Adjusting strain along [001] under uniaxial stress to reach a target volume per atom in Sr3HfTiO7 (I4mm)

The aim is to find the strain along [001] under uniaxial stress at which the volume per atom of Sr3HfTiO7 (I4mm) reaches 14.177 Å³, within 0.010 Å³, using MACE-MPA-0 calculations in MACE 0.3.16. At present, the calculations can be carried out at -1.5, -0.75, 0, +0.75 and +1.5 % only.

The search begins at +1.5 %, which gives 14.285 Å³.

So far the result is too high. It is known that stretching a crystal usually gives it more volume. Following this, the search moves to 0 % and obtains 14.173 Å³. That is close enough to 14.177 Å³, and the search stops after two runs.